This search goes through 12 crystals of four elements to find one with a mean nearest-neighbour distance of 2.377 Å, within 0.030 Å. Candidates are calculated one by one with optB88-vdW, using SIESTA. The following table shows each candidate with its known mean atomic mass.

\begin{tabular}{lr}
\hline
candidate & mean atomic mass (u) \\
\hline
Pd4Bi4Te3Se (R3) & 143.6 \\
Sc4Ge2Te5Se3 (R3m) & 85.7 \\
Ni2SI2O (Pmm2) & 69.9 \\
VCu3SeS3 (R3m) & 52.1 \\
W2Mo2Te7Se (Pm) & 127.6 \\
NaLiSi4N6 (Cm) & 18.9 \\
LuGa2Ni2C (I4/mmm) & 74.0 \\
TaMoTe2S2 (P3m1) & 99.4 \\
Ba3Ti2SnO9 (P4/mmm) & 51.4 \\
Ni3Pt2MoSi6 (P4mm) & 69.2 \\
Ba2ZrTiO6 (P4mm) & 51.0 \\
AlIn2Cu3O6 (C2/m) & 45.3 \\
\hline
\end{tabular}

For crystals of four elements, earlier results give a useful rule: when the mean atomic mass is higher, the mean nearest-neighbour distance is mostly larger too. The choice below follows this rule.

1. Candidate 1 is Pd4Bi4Te3Se, with a calculated mean nearest-neighbour distance of 2.790 Å.
2. This is too high, so the next candidate should have a lower mean atomic mass. We take TaMoTe2S2, whose mean atomic mass is 99.4 u. It gives 2.583 Å.
3. From the last two results, a straight line points to a mean atomic mass near 55.4 u. VCu3SeS3 is nearest among those left, with 52.1 u, and gives 2.282 Å.
4. Linear estimate from the last two results: mean atomic mass about 67.0 u. The nearest remaining candidate, Ni3Pt2MoSi6 at 69.2 u, gives 2.394 Å.

No further crystals need to be checked, because this result is within the tolerance. This crystal is the one that was looked for.